Tuning the minimum direct gap of Ta2O5 (Pmmn) through the biaxial strain in the (001) plane

The aim is to find the biaxial strain in the (001) plane at which the minimum direct gap of Ta2O5 (Pmmn) reaches 2.732 eV, within 0.002 eV. Calculations with PBEsol in the unnamed code are used to answer this. Runs can be performed at 0, +0.75, +1.5 and +2.25 %, and at no settings in between.

The search begins at 0 %, with a result of 2.854 eV. The opening run sat at one end of the available settings, and the value it produced was too high. The remaining candidates all lie on one side, so +1.5 % comes next. Its result is 2.733 eV. This meets the target of 2.732 eV within the tolerance, so the search stops after two runs.